To find a crystal among 12 crystals of two elements with a maximum zone-centre phonon frequency without LO shift of 530 cm⁻¹ (within 4 cm⁻¹), candidates were calculated one after another at the Tersoff level using LAMMPS. Table entries below give the volume per atom of each candidate as known from earlier calculations.

| candidate | structure | volume per atom (Å³) |
|---|---|---|
| Si9Ge5 | Cm | 20.910 |
| Si5Ge3 | P-43m | 20.954 |
| Si3Ge | Pmn2_1 | 20.640 |
| SiGe3 | R3m | 21.936 |
| SiO2 | I-42d | 15.937 |
| SiGe | P2_1/m | 21.274 |
| Si7Ge | Pmm2 | 20.333 |
| SiGe9 | R3m | 22.347 |
| Si5Ge9 | R3m | 21.651 |
| Si3Ge | Pmc2_1 | 20.642 |
| SiGe | Pmna | 21.270 |
| Si2Ge | P3m1 | 20.848 |

Since earlier results for crystals of two elements show that a larger volume per atom mostly goes with a lower maximum zone-centre phonon frequency without LO shift, the candidates are chosen with this in mind. For the first candidate, Si3Ge (Pmn2_1), the calculation gives 524 cm⁻¹. Since the result falls short of the target, we moved to a smaller volume per atom and calculated Si7Ge (20.333 Å³), obtaining 531 cm⁻¹. The search therefore ends with this crystal, which is the one that was sought.